## Density of In5Sb2As3 (Cm) as a function of share of In replaced by Al, and where it meets the target

For In5Sb2As3 (Cm), the aim is to find the share of In replaced by Al at which the density becomes 5.39 g/cm³, within 0.08 g/cm³. This was done with PBEsol, using VASP. I should say that runs are possible at 0, 20, 60, 80 and 100 % and at nothing in between.

Starting at 100 %, the result was 3.95 g/cm³. Next comes 80 %, with a result of 4.35 g/cm³. The reason for this choice is that the first run, at an end of the available settings, gave a value that was too low, which leaves only one side open. The linear estimate from the two latest runs is about 28 %. At 20 %, the nearest setting available, the result was 5.38 g/cm³. This result is close enough to 5.39 g/cm³, so no further runs are needed. The search took three runs in total.

Here are all the runs described above, in the order I made them.

\begin{tabular}{lr}
\hline
share replaced (\%) & density (g/cm³) \\
\hline
100 & 3.95 \\
80 & 4.35 \\
20 & 5.38 \\
\hline
\end{tabular}